# Which crystal to pick among crystals of four elements for a target volume per atom

We looked for a crystal among 11 crystals of four elements whose volume per atom is 23.12 Å³, within 0.50 Å³, calculating one candidate at a time using rVV10 in the unnamed code.

Below are the candidates with their mean atomic mass, a property known in advance.

| candidate | mean atomic mass (u) |
|---|---|
| AlB5P2N4 (P3m1) | 16.58 |
| Al2B4AsN5 (Cm) | 20.18 |
| Cr2SiGeSe6 (R3) | 67.85 |
| MoSnSe2S2 (P3m1) | 72.79 |
| InGe2SbSe5 (P3m1) | 86.30 |
| GeSnSeS3 (P3m1) | 61.08 |
| MoSnSeS3 (P3m1) | 64.97 |
| Zr3TiSe4S4 (Cm) | 63.81 |
| GaHgSeS (P-6m2) | 95.34 |
| Nb2Si3Sn2C3 (P3m1) | 54.35 |
| FeNiH4O4 (P2/m) | 18.26 |

For crystals of four elements, previous calculations suggest a simple rule: where the mean atomic mass is higher, the volume per atom is mostly larger. The next candidate is picked accordingly.

First in line is Al2B4AsN5. Its volume per atom is 12.94 Å³. That is too low, so a crystal with a higher mean atomic mass comes next: Zr3TiSe4S4, with a mean atomic mass of 63.81 u. It gives 24.01 Å³. Drawing a straight line through the two most recent results gives a mean atomic mass of roughly 60.30 u. Among those left, GeSnSeS3 (61.08 u) is nearest, and its result is 22.85 Å³. That matches the target of 23.12 Å³, and the search ends with this crystal.